## Screening crystals of space group I4mm that contain silicon for a target density

I ask which of 13 crystals of space group I4mm that contain silicon has a density of 6.3 g/cm³, within 0.2 g/cm³, and calculate the density for one candidate at a time with PBE in Quantum ESPRESSO 7.5. I list the candidates with their mean atomic mass, which is known in advance.

```
candidate      mean atomic mass (u)
ZrHf2TiCu4Si8                    61
TaMo3Si4Ge4                      73
W3MoSi7Ge                        76
PdWSi                           106
CoNiIrSi6                        53
VW2Si5Ge                         70
Pd4SiGe3                         84
VWSi                             88
WSiO5                            42
CaIrSi3                          63
WSiGe                            95
NbWMoSi6                         60
Nb2VSi5Ge                        50
```

I choose candidates with the help of earlier results for crystals of space group I4mm that contain silicon: in these, the mean atomic mass and the density mostly rise together, so a higher mean atomic mass points to a higher density.

Beginning with WSiO5, I get 4.6 g/cm³. Too low. I therefore pick CoNiIrSi6, whose mean atomic mass is higher at 53 u, and obtain 6.3 g/cm³. This is the crystal I was looking for.